The question here is which of 11 films with (001) faces has a surface energy of 1.606 J/m², within 0.090 J/m². The surface energy was calculated with optB88-vdW in CP2K, for one candidate at a time. Below, the candidates are listed together with their mean nearest-neighbour distance from earlier calculations.

```
candidate	crystal structure	film	mean nearest-neighbour distance (Å)
PbSe(001)	rock salt	6.2 Å	2.85
TaC(001)	rock salt	9.0 Å	2.14
PdSi(001)	Pnma	9.1 Å	2.44
RuO2(001)	rutile	4.6 Å	1.89
ZnWO4(001)	P2/c	7.4 Å	1.84
CsI3(001)	Pnma	10.1 Å	3.20
KVSe2(001)	C2/c	7.8 Å	2.56
HfO2(001)	P2_1/c	7.8 Å	1.98
ZrTiO4(001)	P2_12_12	11.4 Å	1.96
TiGe2(001)	Fddd	10.9 Å	2.62
TlBr(001)	rock salt	13.5 Å	3.22
```

Earlier results for films with (001) faces show that those with a larger mean nearest-neighbour distance mostly have a lower surface energy. We use this to guide the choice of candidates.

A first calculation for RuO2(001) gives 2.348 J/m².

This is above the target, so we turned to PdSi(001), whose mean nearest-neighbour distance of 2.44 Å is larger. Its result is 1.656 J/m².

That matches the target of 1.606 J/m², so this is the crystal sought, found after two runs.